The electron affinity of films that contain silicon: finding a suitable crystal

The problem is to find which of 8 films that contain silicon has an electron affinity of 3.132 eV, within 0.060 eV. The electron affinity is calculated with revPBE in SIESTA, for one candidate at a time. The geometries were not optimized anew: they had been relaxed beforehand with PBE.

Earlier calculations provide the band gap for every candidate. These values are collected below.

| candidate | crystal structure | film | band gap (eV) |
|---|---|---|---|
| BaAl2Si2(010) | Pnma | 4.3 Å | 0.49 |
| Ti2SiTe6(010) | C2/m | 3.6 Å | 0.48 |
| SiGeN2O(100) | P2_1 | 19.3 Å | 3.01 |
| SiGe3(11-20) | P3m1 | 12.0 Å, H-capped | 1.08 |
| ZnSiO3(100) | C2/m | 10.0 Å | 1.70 |
| TiSiO4(110) | I4_1md | 4.4 Å | 3.31 |
| SiGeO4(100) | Cmmm | 6.1 Å | 3.02 |
| Si2GeC(11-20) | R3m | 3.5 Å | 0.56 |

For films that contain silicon, earlier results indicate that the electron affinity is mostly larger where the band gap is larger. The choice of candidate is guided accordingly. For BaAl2Si2(010), the first candidate, the electron affinity is found to be 2.670 eV. As the result is too low, we proceed to ZnSiO3(100), whose band gap of 1.70 eV is larger. The calculation gives 4.535 eV. Joining the last two results by a straight line, we expect the target at a band gap of roughly 0.79 eV. Among the candidates left, Si2GeC(11-20) (0.56 eV) is nearest, and its result is 4.057 eV. The closest result of the search was 2.670 eV, obtained for BaAl2Si2(010). It does not complete the exercise, however. The rule applied throughout, combined with the results so far, confines the wanted band gap to the interval from 0.49 eV to 0.56 eV, and no untried candidate has a value there. After three runs, the search is ended without a crystal being found.